# Tuning the lattice parameter c of MoTeSe (R3m) by share of Mo replaced by W

This experiment determines, with r2SCAN+D3(BJ) in the unnamed plane-wave code, the share of Mo replaced by W at which MoTeSe (R3m) has a lattice parameter c within 0.008 Å of 20.248 Å. Only the settings 0, 33.3, 66.7 and 100 % are available for the calculations.

First setting: 0 %. Result: 20.227 Å. Since the result at the extreme setting was already too low, the search continues on the one remaining side with 66.7 %, which gives 20.313 Å. Since the target falls between the values at 0 % and 66.7 %, 33.3 % is chosen next and yields 20.265 Å. No setting meets the tolerance. The target of 20.248 Å lies between the results for the neighbouring settings 0 % and 33.3 %, but neither result is close enough. The nearer is 33.3 %, with 20.265 Å. A straight line between the two results reaches the target at about 18 %.